The target is a bulk modulus of 100.1 GPa, with a tolerance of 8.0 GPa. We compute candidates from 11 crystals of space group Pm-3m one after the other, using PET-OMAD-S in UPET. Earlier calculations give the mean nearest-neighbour distance for every candidate, as the following table shows.

| candidate | mean nearest-neighbour distance (Å) |
|---|---|
| GaIn3N4 | 2.2854 |
| YTi3N4 | 2.1937 |
| Sr3MgSe4 | 3.0315 |
| Na8SeO3 | 2.5196 |
| Y4P3S | 2.7841 |
| Pb4TeS3 | 3.0380 |
| Hf4CN3 | 2.2617 |
| Sr4TeSe3 | 3.1557 |
| Mg8GeSn3 | 2.8356 |
| Sc3AlC | 2.4186 |
| K3NaH4 | 2.7231 |

Among crystals of space group Pm-3m, a larger mean nearest-neighbour distance has mostly gone together with a lower bulk modulus in earlier results, and the search makes use of this.

Candidate one is Sr3MgSe4, which yields 46.2 GPa. The result lies below the target. We move to a smaller mean nearest-neighbour distance and choose Y4P3S (2.7841 Å), which yields 97.2 GPa. The result lies within the tolerance. We take this crystal as the answer and end the search.